At which biaxial strain in the (001) plane does the product of resistivity and mean free path of TiRu (CsCl type) reach 14.29 ×10⁻¹⁶ Ω m², within 0.03 ×10⁻¹⁶ Ω m²? Calculations with PBEsol in the unnamed code answer this. Only the values -0.5, 0, +0.5 and +1 % can be sampled in the calculations.

At 0 %, the first run gives 14.67 ×10⁻¹⁶ Ω m². The value is too high. With one run, the direction is not yet known. A second run at +1 % gives 14.87 ×10⁻¹⁶ Ω m². The value moved away from the target. The next run goes the other way, to -0.5 %. It gives 14.27 ×10⁻¹⁶ Ω m². This meets the target of 14.29 ×10⁻¹⁶ Ω m² within the tolerance. The search ends.